Among 16 crystals that contain hafnium, one with a mean nearest-neighbour distance of 1.8075 Å, within 0.0300 Å, is to be found. Candidates are calculated one at a time with SevenNet-l3i5 in SevenNet. Known in advance for all candidates is the mean atomic mass, given in the following table.

\begin{tabular}{lrr}
\hline
candidate & structure & mean atomic mass (u) \\
\hline
ZrHfRe2Si2 & P-62m & 116 \\
HfTa2C3 & I4/mmm & 96 \\
Zr4HfN5 & R-3m & 61 \\
Sr2HfTiO6 & I4/m & 50 \\
Ca3Zr2HfO9 & Cmmm & 42 \\
HfSe2 & fluorite & 112 \\
HfTi3O8 & Immm & 38 \\
HfSi2GeO8 & P2 & 36 \\
Ba2HfCrO6 & P4/mmm & 60 \\
Sr2HfSnO6 & Fm-3m & 57 \\
HfGeO4 & R-3m & 53 \\
HfTi3N4 & Pm-3m & 47 \\
ZrHf2GeO8 & P-4m2 & 54 \\
ZrHf3Si2Ge2 & Pm & 104 \\
BaHfAl2O6 & I-42m & 47 \\
ZrHfTi2Pb4O12 & I4mm & 69 \\
\hline
\end{tabular}

Earlier results for crystals that contain hafnium show that those with a higher mean atomic mass mostly have a larger mean nearest-neighbour distance. This was used to guide the choice.

A first calculation, for HfGeO4, gives 2.1106 Å. Too high. Next comes HfSi2GeO8, whose mean atomic mass is lower (36 u). Result: 1.8267 Å. This crystal meets the target. The search was completed in two runs.